# A target bulk modulus among crystals that contain oxygen

Goal: among 10 crystals that contain oxygen, one with a bulk modulus of 126 GPa, within 6 GPa. The bulk modulus is calculated per candidate with r2SCAN+D3(BJ) in VASP.

For each candidate the mean nearest-neighbour distance is already known from previous calculations, as shown below.

```
candidate	mean nearest-neighbour distance (Å)
Bi2O3 (Fd-3m)	2.1167
Cu2O (Pn-3m)	1.8353
CaO (rock salt)	2.3939
AgCNO (P2_1/m)	1.4249
As2O3 (Fd-3m)	1.8052
SeCO (R3m)	1.3453
MgO (rock salt)	2.0870
BaSnO3 (cubic perovskite)	2.2352
Ag2C2SN2O (Pm)	1.4776
BaCaSn2O6 (Fm-3m)	2.2020
```

Within crystals that contain oxygen, earlier results show that the bulk modulus is mostly higher when the mean nearest-neighbour distance is larger. Candidates are chosen with this in mind. For Ag2C2SN2O, the first candidate, the calculation gives 20 GPa. The result falls short of the target. We pick a crystal with a larger mean nearest-neighbour distance, Bi2O3 at 2.1167 Å, and obtain 41 GPa. This is too low, so the next candidate has a larger mean nearest-neighbour distance: CaO, with 2.3939 Å. It gives 121 GPa. This crystal meets the target of 126 GPa, and the search stops here.